### Density of crystals of space group P-4m2: search for a target value

The aim is a crystal among 13 crystals of space group P-4m2 whose density is 4.262 g/cm³, within 0.200 g/cm³. The density is obtained with r2SCAN+rVV10 in the unnamed plane-wave code for one candidate after another.

For each candidate, the mean atomic mass is known in advance:

| candidate | mean atomic mass (u) |
|---|---|
| ScAlN2 | 25.0 |
| SiSnS4 | 45.8 |
| MgCdTe2 | 98.0 |
| ZnCoS2 | 47.1 |
| ZrTiCo2Bi2 | 112.5 |
| B2AsN | 27.6 |
| MgMnTe2 | 83.6 |
| ZrTiCo2Sb2 | 83.4 |
| GaAlP2 | 39.7 |
| Ge3Pb | 106.3 |
| SiGeS4 | 38.2 |
| GaAlSb2 | 85.1 |
| Ga2PN | 46.1 |

The choice among crystals of space group P-4m2 is guided by earlier results. Within crystals of space group P-4m2, a higher mean atomic mass mostly comes with a higher density.

A first calculation for MgCdTe2 yields 4.788 g/cm³. Too high, so the search moves to a lower mean atomic mass. MgMnTe2, with 83.6 u, gives 4.319 g/cm³. The crystal matches the target of 4.262 g/cm³. The search ends after two runs.